### Screening crystals of space group Pm-3m that contain fluorine for a target minimum direct gap

The question is which of 8 crystals of space group Pm-3m that contain fluorine has a minimum direct gap of 6.4 eV, within 0.2 eV. I calculate the minimum direct gap for one candidate at a time with PBEsol in Quantum ESPRESSO. From earlier calculations I already have the volume per atom for every candidate:

| candidate | volume per atom (Å³) |
|---|---|
| Rb3TeF | 32.7 |
| Ca3NF3 | 15.4 |
| SrCa3F8 | 13.9 |
| K3TeF | 28.3 |
| Cs3TeF | 37.9 |
| K3SF | 24.8 |
| Na3TeF | 20.4 |
| Be3NF3 | 6.9 |

In earlier results for crystals of space group Pm-3m that contain fluorine, the ones with a larger volume per atom have mostly shown a smaller minimum direct gap. This guides which candidate I try next.

For the first candidate, Cs3TeF, the result is 2.3 eV. With the result below the target, I go to a smaller volume per atom and calculate Ca3NF3 (15.4 Å³). It gives 2.2 eV. The result for Ca3NF3 moved away from the target, against the rule of thumb. The volume per atom is clearly not all that counts. I continue the search. Since the result falls short of the target, I choose Be3NF3, with a smaller volume per atom of 6.9 Å³. It yields 6.5 eV. The result is close enough to 6.4 eV, so this crystal is my answer.